**Search over pressure for a target maximum zone-centre phonon frequency without LO shift in Zn2SeS (P3m1)**

This section determines the pressure required for Zn2SeS (P3m1) to reach a maximum zone-centre phonon frequency without LO shift of 355.3 cm⁻¹ within 0.8 cm⁻¹. All runs were performed in the unnamed plane-wave code at the r2SCAN+D3(BJ) level. No settings other than 0, 1, 2 and 3 GPa are accessible in the calculations.

The first setting tested was 0 GPa, giving 339.3 cm⁻¹. The first run was made at the extreme end of the available settings, and its result was too low. Only settings on one side therefore remain, and 2 GPa was taken next. It gave 350.2 cm⁻¹. A straight line through the last two runs reaches the target at about 2.9 GPa. The nearest available setting, 3 GPa, gave 355.4 cm⁻¹. With this result inside the tolerance, the search was concluded after three runs.